## Search over biaxial strain in the (0001) plane for the wanted mean nearest-neighbour distance of HfS2 (CdI2 type)

The question for HfS2 (CdI2 type) is at which biaxial strain in the (0001) plane its mean nearest-neighbour distance reaches 2.5288 Å, within 0.0009 Å. We are answering it with LDA calculations in GPAW 26.7.0. Only 0, +0.8, +1.6 and +2.4 % are open to us as settings for the runs.

The first run, at 0 %, gives 2.5120 Å. Our current value is too low, and stretching a crystal usually moves its atoms apart. That tells us which side to search, so the next setting was +0.8 %, giving 2.5178 Å. Following a straight line through the last two runs, the target should be near +2.32 %. At +2.4 %, the nearest setting available, we get 2.5294 Å. This meets the target of 2.5288 Å within the tolerance, and the search is finished.